**Searching crystals of space group I-4m2 for a chosen effective hole mass**

Which of 9 crystals of space group I-4m2 has an effective hole mass of 1.4 mₑ, within 0.1 mₑ? We calculate the effective hole mass one candidate at a time with r2SCAN in VASP. The table below lists the band gap for each candidate, taken from earlier calculations.

```
candidate    band gap (eV)
Y5Sc3In4N12          0.897
Al3AsP2              1.825
CsAlF4               7.667
Zn5SeS4              2.443
Al2InAs2P            1.700
Al3Sb2As             1.305
Th2SiGeO8            5.070
Cd5TeSe4             0.882
AlB2N3               3.826
```

For crystals of space group I-4m2, earlier results link a larger band gap mostly to a larger effective hole mass. We pick candidates with this in mind.

A first calculation for CsAlF4 yields 5.1 mₑ. The result exceeds the target. Next comes Al3AsP2, whose band gap is smaller at 1.825 eV, and it yields 0.3 mₑ. Fitting a straight line to the last two results places the target at a band gap of about 3.164 eV. AlB2N3, at 3.826 eV, is the closest of those left, and its result is 0.8 mₑ. That is too low, so we take a crystal with a larger band gap: Th2SiGeO8, with 5.070 eV. It gives 1.4 mₑ. That matches the target 1.4 mₑ within the tolerance, and the search stops at this crystal after four runs.